The task is to find the strain along a shortest lattice vector under uniaxial stress at which TiBr2 (single layer) has a minimum direct gap of 0.275 eV, to within 0.008 eV. The calculations use PBEsol+SOC in GPAW. Keep in mind that the structures were not relaxed with the same method: the relaxation was done with r2SCAN. Our choice is restricted to -1.2, 0, +1.2 and +2.4 %, because these are the only settings at which a run can be done.

The first run, at -1.2 %, gives 0.432 eV. The first run used a setting at one end of the range, and its value came out too high. That leaves only settings on one side, so the next run uses 0 %, which gives 0.380 eV.

The linear estimate from the two latest results is about +2.4 %. The closest setting to that is +2.4 %, which gives 0.274 eV. At +2.4 % we get 0.274 eV, which meets the target of 0.275 eV. The search took three runs.